Which of 12 crystals that contain gallium reaches a maximum zone-centre phonon frequency without LO shift of 762.4 cm⁻¹, within 20.0 cm⁻¹? To answer this, I computed the maximum zone-centre phonon frequency without LO shift of one candidate at a time with PET-MAD-S 1.6 in UPET. The following table lists the mean atomic mass, already known for every candidate.

| candidate | structure | mean atomic mass (u) |
|---|---|---|
| AlGaIn4P6 | P3m1 | 61.8 |
| TiNbGa6 | C2/m | 69.9 |
| Ga2Sb3AsP4 | R3m | 70.4 |
| AlGaIn4Sb6 | P3m1 | 107.2 |
| Y4GaN5 | R-3m | 49.5 |
| ZrGa | WC type | 80.5 |
| Al3GaIn2N6 | Cm | 38.7 |
| Ga4BSb3As2 | R3m | 80.5 |
| ZnGa2Ni | P-3m1 | 65.9 |
| Ga2B3Sb2N3 | Cm | 45.7 |
| AlGaInP3 | I4mm | 50.7 |
| Al2GaAuSb4 | Cm | 101.0 |

I chose candidates using a trend seen in earlier results for crystals that contain gallium: those with a higher mean atomic mass mostly have a lower maximum zone-centre phonon frequency without LO shift.

The first candidate was Al2GaAuSb4, for which I obtained a maximum zone-centre phonon frequency without LO shift of 298.6 cm⁻¹. The result lies below the target, which calls for a lower mean atomic mass. I took AlGaIn4P6, at 61.8 u, and its calculation gave 441.9 cm⁻¹. With the result too low, I selected Al3GaIn2N6, which has a lower mean atomic mass of 38.7 u. It yielded 751.1 cm⁻¹. This matches the target of 762.4 cm⁻¹ within the tolerance, so the search ended here after three runs.